A Debye temperature of 350.56 K, to within 10.00 K, is sought among 13 crystals of two elements. Each candidate in turn is calculated with MACE-MPA-0 in MACE 0.3.16. The table below gives the volume per atom of each candidate, taken from earlier calculations.

```
candidate,volume per atom (Å³)
ZrPt8 (I4/mmm),16.115
Co3Pd2 (C2/m),12.981
Co3Se4 (Fd-3m),17.463
SmY (NiAs type),33.019
CaIn3 (Cu3Au type),26.455
Al2Ru (I4/mmm),13.785
CoRh (P3m1),12.915
YGa2 (P6/mmm),21.156
SnS (rock salt),25.142
Re3Mo (Pmm2),15.374
CuAg (P2_1/m),15.120
MgSe (wurtzite),27.116
CoW7 (Im-3m),15.550
```

Earlier results for crystals of two elements show that those with a larger volume per atom mostly have a lower Debye temperature. This trend, which holds for crystals of two elements, guides the choice of candidates.

1. The search starts with Co3Pd2, which gives 397.22 K.
2. Too high, so the search moves to a larger volume per atom. CoW7, at 15.550 Å³, yields 344.25 K.

This crystal matches the target within the tolerance and is the one sought.